At which biaxial strain in the (001) plane does the density of AlP (zinc blende) reach 2.285 g/cm³, to within 0.004 g/cm³? Calculations with GFN1-xTB in tblite 0.8.0 are used to find out. The choice of settings is limited to -2, -1, 0, +1 and +2 %, and no further values can be calculated.

Starting at 0 %, we obtain 2.238 g/cm³. The current value is too low. It is known that stretching a crystal usually lowers its density, so the appropriate next step is −1 %, for which the value is 2.260 g/cm³. A linear estimate from the last two runs puts the target at roughly −2.1 %. We therefore run at −2 %, the closest available setting, and obtain 2.284 g/cm³. The value lies inside the tolerance, so the search finishes with three runs.